Finding the biaxial strain in the (001) plane that gives KLiAu2S2 (Amm2) its target volume per atom

For KLiAu2S2 (Amm2), we are looking for the biaxial strain in the (001) plane that gives a volume per atom of 26.96 Å³ within 0.03 Å³. Each run is a PBE calculation in VASP. We can carry out the calculations at -0.8, 0, +0.8 and +1.6 %, and at no other settings.

At 0 %, the starting point, the result is 26.52 Å³.

So far the result is too low. Since stretching a crystal usually gives it more volume, we moved to +1.6 % next, and that gave 26.98 Å³. With that inside the tolerance, we can stop. The search used two runs altogether.